## Target density within crystals that contain chromium

The search covers 9 crystals that contain chromium. Its aim is a density of 7.7 g/cm³, within 0.2 g/cm³. Each step is one calculation with PBEsol in VASP. Already known for all candidates is the mean atomic mass. It appears in the table.

| candidate | structure | mean atomic mass (u) |
|---|---|---|
| LiCr4BiO8 | I-4m2 | 39.4 |
| CrInF4 | P-43m | 40.5 |
| MnCrTeS | P3m1 | 66.6 |
| Ti2CrAl12Mo | P4/mmm | 35.5 |
| CrOsW2O12 | Imm2 | 50.1 |
| Cr2TlBiO6 | Pmm2 | 61.3 |
| HfNbCrN3 | P3m1 | 60.9 |
| KCrH3 | cubic perovskite | 18.8 |
| CrPbO4 | Cmmm | 53.9 |

For crystals that contain chromium, the mean atomic mass and the density tend to rise together. A higher mean atomic mass usually means a higher density. The search uses this pattern.

For KCrH3, the first candidate, the density is 2.7 g/cm³. The target is higher. Hence CrPbO4 is tried, whose mean atomic mass is higher at 53.9 u. Its value is 7.6 g/cm³. This crystal is the one that was looked for.